Calculations with G0W0@LDA in ABINIT are made for one candidate at a time to find which of 10 crystals that contain potassium has a minimum direct gap of 3.625 eV to within 0.100 eV. Structures used here come from an earlier relaxation with r2SCAN. Values of mean atomic mass, available for all candidates, are given in the following table.

```json
[
  {"candidate": "KNbO3 (R3m)", "mean atomic mass (u)": 36.0},
  {"candidate": "CsK2Sb (Heusler)", "mean atomic mass (u)": 83.2},
  {"candidate": "K2Se (antifluorite)", "mean atomic mass (u)": 52.4},
  {"candidate": "KNaSe (half-Heusler)", "mean atomic mass (u)": 47.0},
  {"candidate": "K2S (antifluorite)", "mean atomic mass (u)": 36.8},
  {"candidate": "KMgF3 (cubic perovskite)", "mean atomic mass (u)": 24.1},
  {"candidate": "K2PtC2 (P-3m1)", "mean atomic mass (u)": 59.5},
  {"candidate": "K2Te (antifluorite)", "mean atomic mass (u)": 68.6},
  {"candidate": "K3TeF (Pm-3m)", "mean atomic mass (u)": 52.8},
  {"candidate": "K3SeF (Pm-3m)", "mean atomic mass (u)": 43.1}
]
```

Earlier results for crystals that contain potassium show that those with a higher mean atomic mass mostly have a smaller minimum direct gap. This guides the choice of candidates.

First candidate: CsK2Sb. Calculated minimum direct gap: 1.508 eV.

The value falls short of the target. Next is K2Te, which has a lower mean atomic mass (68.6 u). Result: 3.596 eV.

That matches the target of 3.625 eV, so this crystal is the one sought. The search is complete after two runs.